Using PBE+D3(BJ) in VASP 6.6.1, we searched for the number of layers giving a band gap of 0.23 eV for ZrSe2 (CdI2 type), to within 0.01 eV. The search was limited to the settings for which runs were possible, namely 1, 2, 3 and 4 layers.

We started at 4 layers, which gave 0.20 eV. Because the first run, at an extreme setting, already gave a value that was too low, the search could only move in one direction. 2 layers came next and gave 0.28 eV. With the target between the values at 2 layers and 4 layers, the next choice was 3 layers. This gave 0.23 eV. This was within the tolerance, and the search ended after three runs.